At which pressure does the volume per atom of PbClF (P4/nmm) come to 18.2 Å³, within 0.1 Å³? We answer this with PBEsol runs in VASP. The setup allows runs at 0, 2, 4 and 6 GPa and at no other settings.

We start at 4 GPa and get 18.7 Å³.

So far the value is too high, and pressure lowers the volume per atom. This points to 6 GPa as the next setting. It gives 18.2 Å³. The run at 6 GPa gives 18.2 Å³, which meets the target of 18.2 Å³. The search takes two runs.